Data on crystals of four elements: selection by minimum optical phonon frequency

Among 12 crystals of four elements, a crystal with a minimum optical phonon frequency of 103.8 cm⁻¹, within 2.0 cm⁻¹, is sought. Calculations with PBEsol in VASP 6.6.1 are carried out for one candidate after another. The following table lists the candidates together with their bulk modulus, taken from earlier calculations.

```
candidate    structure  bulk modulus (GPa)
Cs2ZnS2O6         R-3m               31.98
Ti2NbC2N          I4mm              294.18
YZnAgP2           P3m1               94.69
SrSc2TiO6         Imm2              131.88
YBi2ClO4        P4/mmm               77.90
YGa2InN4          P2/m              158.37
AlInAsP           Pmm2               69.81
Ga2Ag2TeSe3       Fmm2               55.99
Y2ScAlO6         P-6m2              171.31
CaYAsS          P4/mmm               71.57
LaAlPbO4          I4mm              157.00
Na2CdSiS4        I-42m               40.91
```

Earlier results for crystals of four elements show that those with a higher bulk modulus mostly have a higher minimum optical phonon frequency. This was used to guide the choice of candidates.

The first candidate is AlInAsP, and its minimum optical phonon frequency comes out as 76.2 cm⁻¹. A crystal with a higher bulk modulus is required, as the last value is too low. SrSc2TiO6, whose bulk modulus is 131.88 GPa, yields 104.0 cm⁻¹. The target of 103.8 cm⁻¹ is matched within the tolerance by this crystal, and the search was closed after two runs.